# Y2GaSn2As (Amm2): the strain along [100] under uniaxial stress needed for a target volume per atom

Target: a volume per atom of 24.12 Å³, within 0.01 Å³, for Y2GaSn2As (Amm2). Setting varied: strain along [100] under uniaxial stress. Method: PBE in VASP. Only the settings -2.4, -1.6, -0.8 and 0 % can be computed.

The first run, at 0 %, gives 24.20 Å³.

The current value is too high, and stretching a crystal usually gives it more volume. This points to -0.8 % as the next setting. It gives 24.12 Å³.

The result lies close enough to 24.12 Å³, within the tolerance, and the search is complete.